# Finding a crystal of the right change in volume per atom among calcium-doped crystals

Which of the 13 calcium-doped crystals has a change in volume per atom of 1.04 %, within 0.20 %? We calculate the change in volume per atom of one candidate after another with r2SCAN in VASP.

We begin from the distances to the site's neighbours obtained in earlier calculations, shown for each candidate in the table that follows.

| candidate | crystal structure | defect | mean distance to neighbours (Å) |
|---|---|---|---|
| BaTiO3 | P4mm | Ca-doped, cell of 40 atoms | 2.81 |
| LiTaO3 | R3c | Ca-doped, cell of 40 atoms | 2.39 |
| ScPtSb | half-Heusler | Ca-doped, cell of 48 atoms | 2.89 |
| InSb | zinc blende | Ca-doped, cell of 32 atoms | 3.02 |
| YAsO4 | I4_1/a | Ca-doped, cell of 24 atoms | 2.42 |
| SrZrPI | R3m | Ca-doped, cell of 28 atoms | 2.80 |
| LaBC | I4mm | Ca-doped, cell of 24 atoms | 2.92 |
| YC2 | I4/mmm | Ca-doped, cell of 24 atoms | 2.68 |
| SrCl2 | fluorite | Ca-doped, cell of 48 atoms | 2.95 |
| CdSe | wurtzite | Ca-doped, cell of 36 atoms | 2.81 |
| KHF2 | I4/mcm | Ca-doped, cell of 32 atoms | 2.40 |
| K2AuBr4 | P4/mmm | Ca-doped, cell of 28 atoms | 3.12 |
| YNbNi2Sn2 | R3m | Ca-doped, cell of 24 atoms | 3.01 |

Within calcium-doped crystals, those with a larger distance to the site's neighbours have in earlier results mostly shown a smaller change in volume per atom, so the distance to the site's neighbours serves as a guide when choosing among the candidates.

The first candidate is Ca-doped YAsO4, whose change in volume per atom comes out at 1.27 %.

That is too high, so the next candidate should have a larger distance to the site's neighbours: Ca-doped YC2, with 2.68 Å, which gives 1.10 %.

We have therefore found the crystal in question and can stop here.